Crystals of space group Pbcn: search by formation energy

Target: formation energy = -0.4056 eV/atom ± 0.0600 eV/atom. Candidates: 8 crystals of space group Pbcn. Method: MACE-MPA-0+D3(BJ) in MACE, one candidate per run.

Values of volume per atom for the candidates, from earlier calculations:

```
candidate  volume per atom (Å³)
GeO2                       9.40
TaAlO4                    10.17
SnO2                      12.09
Al2O3                      8.38
TiO2                      10.36
LaSbO4                    15.07
In2O3                     12.58
SnS2                      21.97
```

For crystals of space group Pbcn, earlier results indicate that the formation energy is mostly higher where the volume per atom is larger. The search uses this as a guide.

1. Starting with TaAlO4, the calculated formation energy is -3.1489 eV/atom.
2. The value is below the target, which calls for a larger volume per atom. SnS2, at 21.97 Å³, gives -0.3737 eV/atom.

This crystal is the one sought, and the search ends after two runs.